## Screening point defects in crystals that contain niobium by change in volume per atom

Which of 15 point defects in crystals that contain niobium has a change in volume per atom of 1.53 %, within 0.10 %? We calculate the change in volume per atom for one candidate at a time with PBE+D3(BJ) in VASP. Earlier calculations give the distance to the site's neighbours of each candidate:

```
candidate,crystal structure,defect,mean distance to neighbours (Å)
TiNbSn2S8,P3m1,"In-doped, cell of 36 atoms",2.5798
NbW2MoS8,P-6m2,12.5% Sb,2.9876
NbMoSe4,P-6m2,"Te-doped, cell of 24 atoms",2.7692
Nb2Se3S,P3m1,"P-doped, cell of 24 atoms",2.4407
TiNbMo2S8,P3m1,"Sb-doped, cell of 36 atoms",2.6099
NbMoSe3S,P3m1,"I-doped, cell of 24 atoms",2.7255
KNbCl6,P2_1,"Ta-doped, cell of 32 atoms",2.3659
NbSeSBr2,C2/m,"As-doped, cell of 30 atoms",2.3460
Nb2Mo2Se7S,P3m1,25% Sb,2.7134
NbWMo2S8,Pmm2,"P-doped, cell of 24 atoms",2.4326
Nb2SeS3,P3m1,"Ta-doped, cell of 24 atoms",2.4678
Nb3VTe4Se4,P3m1,8.33% I,2.7873
Nb4TeSe7,P3m1,"Ta-doped, cell of 36 atoms",2.5956
TaNbSe2S2,P-6m2,"Sc-doped, cell of 24 atoms",2.5575
NbCl4,C2/m,"Se-doped, cell of 30 atoms",2.4952
```

Earlier results on point defects in crystals that contain niobium show distance to the site's neighbours and change in volume per atom rising together in most cases. So a larger distance to the site's neighbours points to a larger change in volume per atom.

Starting with As-doped NbSeSBr2, we obtain 0.42 %. The result falls short of the target, so a larger distance to the site's neighbours is needed. Se-doped NbCl4 has 2.4952 Å and gives 0.98 %. Assuming a straight line through the last two results, the target lies at a distance to the site's neighbours of about 2.6417 Å. We pick Sb-doped TiNbMo2S8, whose distance to the site's neighbours of 2.6099 Å is closest, and get 2.91 %. The last two results, joined by a straight line, point to a distance to the site's neighbours of about 2.5279 Å. Nearest among the remaining crystals is Sc-doped TaNbSe2S2, with 2.5575 Å. Its result is 1.60 %. That matches the target of 1.53 %. The search ends here.